**Finding the share of Pt replaced by Ni at which PdPtSi (Amm2) reaches a given volume per atom**

At which share of Pt replaced by Ni does the volume per atom of PdPtSi (Amm2) reach 13.958 Å³, within 0.080 Å³? PET-OMat-S calculations in UPET 0.3.1 answer this. Calculations are available only at the following settings: 0, 33.3, 66.7 and 100 %.

A first run is made at 0 %. It gives 14.618 Å³.

A value that is too high at an extreme setting leaves one direction open. The search moves to 66.7 %, which gives 13.633 Å³.

Drawing a straight line through the last two results puts the target near 45 %. At 33.3 %, the nearest setting, the value is 14.011 Å³.

With this value inside the tolerance, the search is complete after three runs.